# Target volume per atom: a search among crystals that contain thallium

The aim is to find, among 14 crystals that contain thallium, one with a volume per atom of 24.11 Å³ within 0.50 Å³. Candidates are calculated one by one using optB88-vdW in SIESTA. Below, the candidates are listed together with their mean atomic mass, which is known beforehand.

| candidate | mean atomic mass (u) |
|---|---|
| HfTl2As2S6 (P-3) | 84.50 |
| TlHgBr3 (cubic perovskite) | 128.94 |
| Tl3Au (Pm-3n) | 202.53 |
| La2TlCdAg4 (P4/mmm) | 128.26 |
| TiTl2As2S6 (P-3) | 72.62 |
| Ga2Tl2Se3S (P3m1) | 102.15 |
| YTl (CsCl type) | 146.64 |
| Tl2ICl (Amm2) | 142.78 |
| RbTlO2 (R-3m) | 80.46 |
| GaTlTeSe (R3m) | 120.17 |
| Tl2SnAs2S6 (P-3) | 79.06 |
| Sc2TlP3 (P-6m2) | 64.54 |
| TlBr (CsCl type) | 142.14 |
| Y3Zn2Tl (P-3m1) | 100.31 |

In earlier results for crystals that contain thallium, crystals whose mean atomic mass is higher mostly have a volume per atom that is larger as well. This trend steers the search.

The first candidate is YTl, with a calculated volume per atom of 27.27 Å³. The result lies above the target. We therefore move to a lower mean atomic mass and try GaTlTeSe (120.17 u), which gives 31.68 Å³. This goes against expectation: GaTlTeSe brings the value further from the target, so factors other than the mean atomic mass play a part. The search proceeds. Since the value is too high, Sc2TlP3 is tried next because of its lower mean atomic mass of 64.54 u. Its result is 21.10 Å³. A straight line through the last two results puts the target at a mean atomic mass of about 80.37 u. Of the remaining candidates, RbTlO2 comes closest (80.46 u), and it gives 17.47 Å³. Against the rule of thumb, RbTlO2 takes the value further from the target. Clearly the mean atomic mass is not all that matters, and the search goes on. Since the value is too low, Ga2Tl2Se3S is tried next because of its higher mean atomic mass of 102.15 u. Its result is 28.45 Å³. The last two results, joined by a straight line, indicate a mean atomic mass of around 93.58 u. The closest candidate still available is Y3Zn2Tl (100.31 u). Its result is 24.07 Å³. As this falls within the tolerance, the search ends with this crystal after six runs.